Our goal is a minimum optical phonon frequency of 60.5 cm⁻¹, within 2.0 cm⁻¹, among 9 crystals of space group P3m1. We compute the minimum optical phonon frequency of one candidate after another with PBE in VASP 6.6.1.

Previous calculations supply the mean nearest-neighbour distance for all candidates, which the table shows.

| candidate | mean nearest-neighbour distance (Å) |
|---|---|
| YAlP2 | 2.4667 |
| FeCuSe2 | 2.3800 |
| MgZn2O3 | 1.9954 |
| InAuTe2 | 2.7912 |
| Si3Ge | 2.3848 |
| MnCdSe2 | 2.5847 |
| ZrWC | 2.1978 |
| Ga3As2P | 2.4347 |
| MgCd2Se3 | 2.6410 |

Earlier results on crystals of space group P3m1 point to a trend: where the mean nearest-neighbour distance is larger, the minimum optical phonon frequency is mostly lower. This trend guides the choice.

First we calculate MnCdSe2, which gives a minimum optical phonon frequency of 41.8 cm⁻¹. Since the value lies below the target, we move to a smaller mean nearest-neighbour distance and take Ga3As2P, at 2.4347 Å. It yields 58.6 cm⁻¹. So this is the crystal we want. The search takes two runs in total.